The question here is at which biaxial strain in the (0001) plane the mean nearest-neighbour distance of MgZn2CdO4 (P3m1) reaches 1.984 Å, within 0.001 Å. I answered it with PBEsol calculations in VASP 6.6.1. I should say that runs are possible at -2.25, -1.5, -0.75 and 0 % and at nothing in between.

At −0.75 %, the first calculation gave 1.988 Å. Up to now the value is too high. It is known that stretching a crystal usually moves its atoms apart. Following that, the search moves on to −1.5 %, where the result is 1.984 Å. That meets the target within the tolerance, so there was no need to go further. In all, the search used two runs.